## Finding a crystal with a chosen ionisation energy among sheets that contain bismuth

Which of 9 sheets that contain bismuth has an ionisation energy of 5.05 eV, within 0.03 eV? The ionisation energy is calculated with optB86b-vdW in VASP, one candidate at a time. The atomic positions and cell shapes come from an earlier relaxation with PBE+D3(BJ).

Before the search, we gather the band gap of each candidate from earlier calculations into a table.

| candidate | form | band gap (eV) |
|---|---|---|
| BiAsTe2Se | single layer | 0.7 |
| BiI3 | 2 layers | 2.4 |
| Bi2Te3 | 3 layers | 0.4 |
| Bi4Te2Se3S | 2 layers | 0.4 |
| BiSbTe3 | 2 layers | 0.4 |
| BiSbTeSe2 | 3 layers | 0.5 |
| BiSbSe3 | single layer | 0.7 |
| BiSbTe2Se | 2 layers | 0.4 |
| Bi2S2O | 2 layers | 0.6 |

Among sheets that contain bismuth, a larger band gap mostly goes with a higher ionisation energy, according to earlier results. This helps us choose the next candidate. For the first candidate, BiAsTe2Se, we obtain an ionisation energy of 5.29 eV. This is too high, so we turn to a crystal with a smaller band gap: Bi2Te3, with 0.4 eV. It gives 5.06 eV. This crystal meets the requirement, and we stop here after two runs.